For BaTi2PbO6 (Pmm2), which strain along [001] under uniaxial stress gives a volume per atom of 12.71 Å³ within 0.01 Å³? Calculations with PBEsol in Quantum ESPRESSO 7.5 decide. Runs can be made only at -2, -1, 0, +1 and +2 %.

At 0 %, the first run gives 12.64 Å³.

The value is too low. Given that stretching a crystal usually gives it more volume, the appropriate next setting is +1 %. The run with +1 % gives 12.71 Å³. That meets the target of 12.71 Å³ within the tolerance, so no further run is needed.